The question considered here is which of 11 crystals that contain aluminium reaches a minimum direct gap of 4.07 eV to within 0.20 eV. Calculations in GPAW with GLLB-SC address it, candidate by candidate. The calculations were performed on crystal structures that had first been relaxed with PBE. For all candidates, the mean atomic mass is known in advance and is given below.

| candidate | structure | mean atomic mass (u) |
|---|---|---|
| AlTlO2 | Fd-3m | 65.84 |
| YAl3N4 | P3m1 | 28.23 |
| AlGa4P5 | Imm2 | 46.07 |
| AlB2P3 | P3m1 | 23.59 |
| YAl2GaN4 | P3m1 | 33.58 |
| AlBiO3 | R32 | 56.79 |
| ScAl2N3 | Cm | 23.49 |
| Al2Ga4Sb3P3 | P-4m2 | 65.92 |
| AlGaO3 | R32 | 28.94 |
| AlGaO3 | Cm | 28.94 |
| AlGaIn2As4 | Fmm2 | 78.25 |

As earlier results for crystals that contain aluminium show, those with a higher mean atomic mass mostly have a smaller minimum direct gap, and this relationship informs the order in which candidates are examined.

The calculation for ScAl2N3, taken first, gives 5.86 eV. To lower the result, a candidate with a higher mean atomic mass is selected, namely AlGa4P5 (46.07 u). It yields 2.77 eV. Drawing a straight line through the two most recent results, the target corresponds to a mean atomic mass of roughly 36.57 u. Among the candidates left, YAl2GaN4, with 33.58 u, lies closest, and its calculation gives 3.98 eV. The result matches the target of 4.07 eV within the tolerance, so this crystal is identified as the one sought.